This section looks for one among 12 crystals of space group I222 with a volume per atom of 11.982 Å³, within 0.500 Å³. Candidates are calculated one at a time with MACE-MPA-0 in MACE 0.3.16.

The mean atomic mass is already known for all candidates. It is given in the table below.

<table>
<tr><th>candidate</th><th>mean atomic mass (u)</th></tr>
<tr><td>SrAlGaTe4</td><td>99.25</td></tr>
<tr><td>Hf2Ti4SiGeO16</td><td>37.71</td></tr>
<tr><td>GaTlSe2</td><td>108.01</td></tr>
<tr><td>GaTlS2</td><td>84.56</td></tr>
<tr><td>CaAlGaTe4</td><td>92.45</td></tr>
<tr><td>ZrHf4GeO12</td><td>59.43</td></tr>
<tr><td>Cs4VInP4</td><td>82.13</td></tr>
<tr><td>BaAlGaTe4</td><td>106.35</td></tr>
<tr><td>K3NbAg6P2S12</td><td>54.34</td></tr>
<tr><td>GaInSe2</td><td>85.62</td></tr>
<tr><td>AlGaPbTe4</td><td>116.33</td></tr>
<tr><td>GaInTe2</td><td>109.94</td></tr>
</table>

The choice is guided by earlier results. For crystals of space group I222, those with a higher mean atomic mass mostly show a larger volume per atom. ZrHf4GeO12 is the first candidate. Its volume per atom is 23.010 Å³. The result is too high. The next candidate is Hf2Ti4SiGeO16, with a lower mean atomic mass of 37.71 u. It gives 11.839 Å³. The value is close enough to 11.982 Å³. This crystal is therefore the answer.